Selecting one of the crystals of space group I4mm that contain silver by its density of states near the Fermi level

Among 9 crystals of space group I4mm that contain silver, we look for a density of states near the Fermi level of 0.338 states/eV per atom. A deviation of up to 0.010 states/eV per atom is accepted. Candidates are calculated one by one with r2SCAN, using VASP 6.6.1. These calculations start from structures relaxed with PBEsol. Known in advance: the mean atomic mass of each candidate. Here it is:

```
candidate  mean atomic mass (u)
InAgSi                     83.6
In2Ni3Ag                   85.6
GaAgSn                     98.8
In4Ag2Sn                  113.4
NiCu4Ag2                   75.5
NaAgHgO2                   72.7
HfTiAg                    111.4
AlAgPtRu2                 106.4
AlCu2Ag2                   74.0
```

Among crystals of space group I4mm that contain silver, earlier results link mean atomic mass and density of states near the Fermi level: those with a higher mean atomic mass mostly have a higher density of states near the Fermi level. This helps us pick.

For GaAgSn, the first candidate, the density of states near the Fermi level is 0.381 states/eV per atom.

This is too high. So the next crystal should have a lower mean atomic mass. We take In2Ni3Ag, with mean atomic mass 85.6 u. It gives 0.606 states/eV per atom.

For In2Ni3Ag, the value moved the wrong way. The mean atomic mass alone does not decide the result. We continue. Since the result is too high, we choose a crystal with a lower mean atomic mass. This is NaAgHgO2, at 72.7 u. Its result is 0.091 states/eV per atom.

A straight line through the last two results puts the target at a mean atomic mass of about 78.9 u. Of the remaining candidates, NiCu4Ag2 comes nearest (75.5 u). It gives 0.336 states/eV per atom.

So the search ends with this crystal, close enough to 0.338 states/eV per atom.